The elastic constant C12 of crystals of space group Pm-3m that contain nitrogen and the search for a target value

We look among 11 crystals of space group Pm-3m that contain nitrogen for an elastic constant C12 of 161 GPa within 4 GPa, calculating one candidate after another with PBE in CP2K 2026.2. Formation energy for each candidate, from earlier calculations:

<table>
<tr><th>candidate</th><th>formation energy (eV/atom)</th></tr>
<tr><td>Hf3InN4</td><td>-1.210</td></tr>
<tr><td>RhRu3N</td><td>0.285</td></tr>
<tr><td>ZrHf3N4</td><td>-1.874</td></tr>
<tr><td>Sc3HfN4</td><td>-2.062</td></tr>
<tr><td>Ti3TlN</td><td>-0.767</td></tr>
<tr><td>Hf4C3N</td><td>-1.341</td></tr>
<tr><td>Sc3TlN</td><td>-1.104</td></tr>
<tr><td>TiGa3N4</td><td>-0.331</td></tr>
<tr><td>Sc3InN</td><td>-1.172</td></tr>
<tr><td>Al3RhN</td><td>-0.483</td></tr>
<tr><td>Ca3GeN</td><td>-0.722</td></tr>
</table>

Among crystals of space group Pm-3m that contain nitrogen, a higher formation energy has mostly gone with a higher elastic constant C12 in earlier results, and the choice follows this. First: Ti3TlN, giving 136 GPa. Too low. Next is TiGa3N4, whose formation energy is higher (-0.331 eV/atom). Result: 150 GPa. A straight line through the last two results puts the target at a formation energy of about 0.012 eV/atom. Nearest among those left is RhRu3N (0.285 eV/atom), which gives 161 GPa. This is the crystal sought. The search took three runs.